# Finding a crystal with a given volume per atom among crystals that contain lithium

We want a crystal with a volume per atom of 18.2 Å³, to within 0.7 Å³, from a list of 13 crystals that contain lithium. The calculations, with PBEsol in VASP, go one candidate at a time. Each candidate comes with a known mean atomic mass, as listed here.

| candidate | structure | mean atomic mass (u) |
|---|---|---|
| Li3TaO4 | I4/mmm | 33.2 |
| LiF | P6_3/mmc | 13.0 |
| Cs2LiSbCl6 | Fm-3m | 60.7 |
| Li3Au | Fm-3m | 54.4 |
| LiF | wurtzite | 13.0 |
| LiBi | P4/mmm | 108.0 |
| LiTaSe2 | P-3m1 | 86.5 |
| Li2AuI3 | P-3m1 | 98.6 |
| LiNbO3 | cubic perovskite | 29.6 |
| LiMgBN2 | I-4m2 | 14.0 |
| LiPb2N3 | P-3m1 | 77.2 |
| Li2O | antifluorite | 10.0 |
| LiBr | rock salt | 43.4 |

The choice of candidates is guided by what earlier results show for crystals that contain lithium: a higher mean atomic mass usually comes with a larger volume per atom.

We start with LiF (P6_3/mmc). Its volume per atom is 9.4 Å³.

Too low, so we move to a higher mean atomic mass. The choice is Li3Au, whose mean atomic mass is 54.4 u, and its result is 15.0 Å³.

A linear estimate from the two latest results suggests a mean atomic mass of roughly 78.1 u. Among those not yet tried, LiPb2N3 is nearest, with 77.2 u. Its result is 13.3 Å³.

The rule of thumb does not hold for LiPb2N3, whose result moved away from the target. Other things besides the mean atomic mass matter, so the search continues. Since the value falls short, the search moves to LiBi, whose mean atomic mass of 108.0 u is higher. It gives 23.1 Å³.

Joining the last two results with a straight line points to a mean atomic mass near 92.6 u. The closest remaining candidate is Li2AuI3, at 98.6 u, which yields 26.1 Å³.

The result for Li2AuI3 moved away from the target, against the rule of thumb, so the mean atomic mass is not all that counts. The search goes on. To bring the value down toward the target, we take LiTaSe2, with a lower mean atomic mass of 86.5 u. Its result is 17.7 Å³.

This result is within the tolerance, and so this crystal is the answer to the search.